**Matching a target band gap among crystals of three elements**

We look for a band gap of 2.402 eV, within 0.100 eV, among 16 crystals of three elements. Each candidate is calculated in turn with HSE06@PBE in GPAW 26.7.0. The crystal structures were relaxed beforehand with PBEsol, a different method from the one used for these values.

The mean atomic mass of each candidate is already known and is listed below.

```
candidate	structure	mean atomic mass (u)
AlGa2As3	I-4m2	65.20
Hf3SnO8	Immm	65.18
Al6WO12	R-3	28.30
MgGeO2	P2_1/m	32.23
ZnAl2Se4	spinel	62.18
Si3GeO8	Cmmm	23.74
GeSn3O8	Pmm2	46.40
Ag2SnCl6	Fm-3m	60.79
Al2SbAs	C222	62.66
HfSi5N8	Pm	30.78
InHF2	P4/mmm	38.46
Mg2HgS3	P3m1	57.56
AlBiO3	R-3	56.79
NaBS2	P2_1/c	24.48
GeSn3O8	P2/m	46.40
LiIO3	P6_3	36.37
```

Earlier results for crystals of three elements show that those with a higher mean atomic mass mostly have a smaller band gap. This guides the choice of the next candidate.

For LiIO3, the first candidate, the result is 4.624 eV. That is above the target, so the next candidate has a higher mean atomic mass: Al2SbAs, at 62.66 u. It gives 1.718 eV. Through the last two results a straight line suggests a mean atomic mass near 56.47 u. AlBiO3, at 56.79 u, is the nearest of the remaining candidates and gives 4.103 eV. From the last two results, a straight line meets the target at a mean atomic mass of roughly 60.98 u. Among those left, Ag2SnCl6 is nearest with 60.79 u, and its result is 2.872 eV. A linear estimate through the last two points gives a mean atomic mass of about 62.32 u. The remaining crystal closest to that is ZnAl2Se4, at 62.18 u. It comes out at 2.461 eV. That matches the target 2.402 eV within the tolerance, and the search ends after five runs.